Among 15 films that contain strontium, the one with a surface energy of 1.19 J/m², within 0.03 J/m², was sought by calculating one candidate after another with r2SCAN in VASP.

The following table gathers the mean nearest-neighbour distance of the candidates, taken from earlier calculations.

| candidate | crystal structure | film | mean nearest-neighbour distance (Å) |
|---|---|---|---|
| SrPd2Ge2(100) | I4/mmm | 6.5 Å | 2.62 |
| Sr3P4(010) | Fdd2 | 12.9 Å | 2.58 |
| BaSr4(10-11) | R-3m | 10.9 Å | 4.23 |
| Sr2CuO4(001) | I4/mmm | 18.3 Å | 2.09 |
| SrCaTi2O6(100) | I-42m | 8.1 Å | 1.99 |
| Sr2TiSnO6(100) | I4/m | 5.6 Å | 2.01 |
| SrPtGe3(100) | I4mm | 9.0 Å | 2.64 |
| SrB6(110) | Pm-3m | 8.9 Å | 1.87 |
| SrZrO3(001) | Pnma | 11.5 Å | 2.12 |
| SrHf5(110) | P2/m | 11.1 Å | 2.96 |
| SrAgSF(100) | P4/nmm | 8.1 Å | 2.46 |
| SrZn2N2(11-20) | P-3m1 | 5.4 Å | 2.13 |
| Sr4CoCuN4(100) | C2/m | 6.2 Å | 2.11 |
| SrS(001) | rock salt | 9.0 Å | 2.99 |
| Sr4MgZnN4(100) | Cmmm | 8.1 Å | 2.16 |

The choice of candidates was guided by a trend seen earlier for films that contain strontium: where the mean nearest-neighbour distance is larger, the surface energy is mostly lower.

For Sr4CoCuN4(100), the first candidate, the calculated surface energy is 0.71 J/m². Since the result lies below the target, the next candidate has a smaller mean nearest-neighbour distance. It is SrB6(110), at 1.87 Å, and it gives 3.03 J/m². A straight line through the last two results puts the target at a mean nearest-neighbour distance of about 2.06 Å. Of the candidates left, Sr2CuO4(001) comes nearest, at 2.09 Å, and it gives 0.63 J/m². The two most recent results, joined by a straight line, point to a mean nearest-neighbour distance near 2.04 Å, and Sr2TiSnO6(100), with 2.01 Å the closest of those left, gives 1.10 J/m². Being too low, the result leads to SrCaTi2O6(100), a candidate with a smaller mean nearest-neighbour distance of 1.99 Å. Its calculation gives 1.19 J/m². This is the crystal the search was looking for, so no further candidates were examined.